### Finding the share of Te replaced by S at which WMoTe3Se (P3m1) reaches a given lattice parameter a

We wish to determine the share of Te replaced by S for which WMoTe3Se (P3m1) has a lattice parameter a of 3.4828 Å, allowing a tolerance of 0.0100 Å. Each trial is a calculation with r2SCAN+rVV10, carried out in VASP. The admissible settings for a run are 0, 33.3, 66.7 and 100 %. No other values can be treated.

We begin at 66.7 %, which yields 3.2928 Å. The value falls short of the target, but one run does not tell us which way to proceed. We therefore try 33.3 %, which gives 3.3887 Å. From a linear estimate based on the last two runs, the target should be reached at about 1 %. The run at 0 %, the nearest possible setting, gives 3.4816 Å. The result therefore meets the target within the tolerance. In total, three runs were needed.